# Which of the crystals that contain sulfur reaches the wanted band gap

This workflow searches 9 crystals that contain sulfur for one whose band gap equals 1.3 eV to within 0.1 eV, calculating candidates one after another with HSE06@PBE in GPAW 26.7.0. Structural relaxation was carried out earlier with PBE+D3(BJ), and the relaxed structures served as input for these calculations. The table below gives the mean atomic mass of each candidate, which is available before the search begins.

| candidate | structure | mean atomic mass (u) |
|---|---|---|
| Sb8Te4SeS7 | Pm | 89.4 |
| Si2Se3S | P1 | 54.2 |
| Bi2Se2S | R-3m | 121.6 |
| BiSbTeS2 | R3m | 104.5 |
| HgS | P3_221 | 116.3 |
| As2SeSCl2 | P2_1/m | 55.3 |
| Sb8Te5S7 | Pm | 91.8 |
| Hf3SeS5 | P3m1 | 86.1 |
| SbSBr | Pnma | 77.9 |

Among crystals that contain sulfur, earlier results show that those with a higher mean atomic mass mostly have a smaller band gap. This guides the choice of the next candidate.

The first calculation, for Sb8Te5S7, yields 0.7 eV. With the last result too low, SbSBr is chosen next for its lower mean atomic mass of 77.9 u. Its calculation gives 2.3 eV. A straight line through the last two results puts the target at a mean atomic mass of about 86.6 u. Of the remaining candidates, Hf3SeS5 comes closest with 86.1 u, and it gives 1.3 eV. Since the result lies within the tolerance around the target of 1.3 eV, this crystal is the one sought, and the search is complete.